At which pressure does the volume per atom of Al4Ni5Cu3 (P3m1) reach 11.57 Å³, within 0.06 Å³? Calculations with MACE-MPA-0 in MACE 0.3.16 are used to answer this question. Calculations are available only at the following settings: 0, 5, 10, 15 and 20 GPa.

Starting at 0 GPa gives a value of 11.92 Å³.

It is well established that pressure lowers the volume per atom. As the current result was too high, the setting 5 GPa was the sensible next choice, and it returned 11.57 Å³. This meets the target within the tolerance, and two runs were needed in all.